To find a crystal with a transverse speed of sound of 1.608 km/s, within 0.030 km/s, candidates from a set of 9 crystals that contain tellurium are calculated one by one. The calculations use WC in SIESTA. Below, the candidates are listed with their mean atomic mass, which did not need to be calculated for the search.

```
candidate,mean atomic mass (u)
Hg4TeSe3 (Cmmm),146
SrTe2 (I4/mcm),114
HgTe (zinc blende),164
MgHgTe2 (P3m1),120
MgTe (wurtzite),76
Sn3Te2S (P-3m1),107
GaInHgTe4 (I-4),128
CdTe (rock salt),120
Sn3TeSe2 (Immm),107
```

Among crystals that contain tellurium, earlier results suggest that the transverse speed of sound mostly falls as the mean atomic mass rises. The search uses this to choose the next candidate.

1. The search starts with HgTe, whose transverse speed of sound turns out to be 1.420 km/s.
2. That is below the target. The next candidate therefore has a lower mean atomic mass: Hg4TeSe3, at 146 u, which gives 1.548 km/s.
3. A linear estimate from the last two results places the target near a mean atomic mass of 138 u. The closest remaining candidate is GaInHgTe4, at 128 u. It gives 1.593 km/s.

This is the crystal that was looked for, found after three runs.